**The biaxial strain in the (110) plane at which Fe2CoAu (P4/mmm) reaches a target volume per atom**

For Fe2CoAu (P4/mmm), we search for the biaxial strain in the (110) plane at which the volume per atom equals 12.682 Å³ within 0.040 Å³. All runs use PBE in GPAW 26.7.0. The set of possible settings consists of -4.5, -3, -1.5 and 0 % and nothing in between.

We start at 0 % and obtain 13.480 Å³. We know that stretching a crystal usually gives it more volume. With the current value too high, this points to -1.5 %, which yields 13.226 Å³.

The last two runs, joined by a straight line, reach the target near -4.7 %. The run at -4.5 %, the nearest setting, returns 12.698 Å³. The result meets the target 12.682 Å³ within the tolerance, and we stop here after three runs.